## Biaxial strain in the (010) plane and the mean nearest-neighbour distance of Ba2YCu3O7 (Pmmm)

Calculations with SevenNet-0 in SevenNet were used to find at which biaxial strain in the (010) plane the mean nearest-neighbour distance of Ba2YCu3O7 (Pmmm) came to 2.0847 Å, within 0.0010 Å. Only -4.5, -3, -1.5 and 0 % were available as settings for the runs.

A first run was made at -1.5 %, giving 2.0917 Å. At this point the result was too high. It is known that stretching a crystal usually moves its atoms apart, so the search moved to -4.5 %. This gave 2.0774 Å. A straight line through the last two runs reached the target at about -3.0 %. The nearest available setting was -3 %, which gave 2.0854 Å. This met the target within the tolerance. In all, three runs were made.

The following table records every run described above, in order of execution.

```
strain (%)  mean nearest-neighbour distance (Å)
-1.5                                     2.0917
-4.5                                     2.0774
-3                                       2.0854
```